Goal: the pressure at which ZrTiPb2O6 (P4/mmm) has a density of 8.54 g/cm³, within 0.02 g/cm³. Calculations with PBEsol in GPAW. Runs are possible only at 0, 2.5, 5 and 7.5 GPa.

Beginning at 0 GPa: 8.21 g/cm³. Because pressure raises the density and the current value is too low, 5 GPa is tried next. It gives 8.43 g/cm³.

By a linear estimate the target lies at about 7.5 GPa. Next run at 7.5 GPa, the nearest setting: 8.53 g/cm³. This is within tolerance, and the search ends after three runs.